To find the biaxial strain in the (001) plane at which the density of TaVN2 (Amm2) comes to 10.831 g/cm³ (within 0.020 g/cm³), I did a series of PET-OMat-S calculations with UPET. Runs are possible at -0.8, 0, +0.8 and +1.6 % and at no setting in between.

First I tried +1.6 % and got 10.696 g/cm³. With the current value too low, and given that stretching a crystal usually lowers its density, the sensible next step was 0 %. It produced 10.949 g/cm³.

A linear estimate from the last two runs gives about +0.75 %. Running at +0.8 %, the nearest setting available, gave 10.823 g/cm³. This lands close enough to the target of 10.831 g/cm³, and the search ended after three runs.

Below is a table of all the runs described above, in the order I made them.

```
strain (%)  density (g/cm³)
1.6                  10.696
0                    10.949
0.8                  10.823
```